Among 8 crystals that contain tin, one with a density of 4.91 g/cm³, within 0.30 g/cm³, was sought. Candidates were calculated one after another with PET-OMat-S in UPET. The mean atomic mass of each candidate was already known and is listed below.

```
candidate              mean atomic mass (u)
SrAlSnH (P3m1)                        58.58
Hf6Sn2B (P-62m)                      146.57
Zr3Ta3Sn4 (Amm2)                     129.14
TaCoSn (half-Heusler)                119.53
SiGe3Sn2 (Imm2)                       80.57
MnCu2SnSe4 (I-42m)                    77.08
Sn3TeSeS (P3m1)                       99.13
In3Au4Sn (Pmm2)                      156.38
```

For crystals that contain tin, earlier results indicated that the density was mostly higher when the mean atomic mass was higher. Candidates were picked on that basis.

First, Sn3TeSeS was calculated. Its density came out as 5.77 g/cm³.

Too high. A lower mean atomic mass was sought, and SiGe3Sn2, at 80.57 u, gave 4.91 g/cm³.

This was the crystal sought, and the search for 4.91 g/cm³ ended after two runs.